Calculations with r2SCAN, run in the unnamed plane-wave code, are used to find the share of Hf replaced by W that gives HfO2 (P4_2/nmc) a lattice parameter a of 3.561 Å within 0.001 Å. Runs can be carried out at the following settings only: 0, 6.25, 12.5 and 25 %.

Starting at 0 %, the result is 3.577 Å. The first value, obtained at the extreme setting, exceeds the target. Only one side is left open, and the next run, with 12.5 %, gives 3.571 Å.

Moving in the same direction, the next run is made at 25 %, since the last step fell short. The result is 3.561 Å. The result lies within the tolerance of the target value, so the search is complete after three runs.